### Finding the pressure that gives Na2O (antifluorite) the wanted Debye temperature

This memo describes a search for the pressure at which Na2O (antifluorite) has a Debye temperature of 515 K, within 2 K. Each run is a calculation with PBEsol in Quantum ESPRESSO. Only the settings 0, 2.5, 5 and 7.5 GPa can be used for the calculations.

Starting at 0 GPa, the calculation gives 494 K.

The starting setting sat at the edge of what is available, and the value it produced is too low. That leaves only settings on one side. Running 2.5 GPa next gives 515 K. This meets the tolerance, and no further runs are needed.